### Matching a target volume per atom among crystals of three elements

The search looked for a volume per atom of 17.976 Å³, within 0.700 Å³, among 12 crystals of three elements. Each candidate was calculated in turn in UPET at the PET-OMAD-S+D3(BJ) level. Below, the already known mean atomic mass is listed for every candidate.

```
candidate,structure,mean atomic mass (u)
Mo4SeS7,Pm,57.3
Al4Sb3As,Pmm2,68.5
GaAl3N4,P3m1,25.8
ZrRhAs,half-Heusler,89.7
MgZnTe2,P6_3mc,86.2
MoSeS,R3m,69.0
Cs2PdC2,P-3m1,79.3
WTeS,Cm,114.5
Sc5In3N8,P3m1,42.6
Si5GeC6,Cm,23.8
Cd4SeS3,P3m1,78.1
Ge3Bi2O9,P6_3/m,55.7
```

In earlier results for crystals of three elements, those with a higher mean atomic mass tended to have a larger volume per atom. Candidates were chosen with this in mind.

The first candidate was Cs2PdC2, whose volume per atom came out as 26.856 Å³. The result was too high, so a crystal with a lower mean atomic mass was taken next: Sc5In3N8, whose mean atomic mass is 42.6 u. It gave 13.437 Å³. The straight line through the last two points reached the target at a mean atomic mass near 55.0 u. The next candidate was therefore Ge3Bi2O9, whose mean atomic mass is 55.7 u. It gave 14.400 Å³. A candidate with a higher mean atomic mass was needed because the result was too low. MoSeS, with 69.0 u, gave 17.292 Å³. As this crystal met the target of 17.976 Å³, it was taken as the result of the search.